At which strain along [100] under uniaxial stress does the volume per atom of Mn3FeNiPd3 (Imm2) come to 13.994 Å³, within 0.010 Å³? This is determined below with PET-OMat-S in UPET. The settings considered here are restricted to -3, -1.5, 0, +1.5 and +3 %.

The search is begun at 0 %, where 14.124 Å³ is found. It is known that stretching a crystal usually gives it more volume. With the current value too high, the calculation was therefore repeated at -3 %, which yielded 13.995 Å³. The target is thus reached within the tolerance, and the search was completed after two runs.